Here we look for the biaxial strain in the (001) plane at which the minimum optical phonon frequency of CuCl2 (C2/m) equals 78.99 cm⁻¹, within 0.60 cm⁻¹, based on PBE+D3(BJ) calculations in VASP. Runs are available only at the following settings: -3, -2, -1 and 0 %.

The first run, at 0 %, gives 91.66 cm⁻¹.

Since the first value, taken at one end of the available settings, was too high, the remaining candidates all lie on a single side. Next comes −2 %, and it gives 83.52 cm⁻¹.

The last two runs, joined by a straight line, give an estimate of about −3.1 %. The next run therefore goes to −3 %, the nearest available setting, giving 79.34 cm⁻¹.

That falls within the tolerance, which completes the search in three runs.